## Zn8TeSeS6 (Cm): finding the right share of Zn replaced by Mg for a target volume per atom

Take Zn8TeSeS6 (Cm). Which share of Zn replaced by Mg gives it a volume per atom of 21.5 Å³, to within 0.2 Å³? We'll find out by running PBEsol in VASP 6.6.1. We can't pick any setting we like. We can run at 0, 25, 62.5, 87.5 and 100 %, and only there.

We start at 0 %. That gives 20.6 Å³. The first run used the extreme setting. Its value came out too low. That leaves one direction. We try 25 % and get 21.4 Å³. Close enough to 21.5 Å³. We can stop.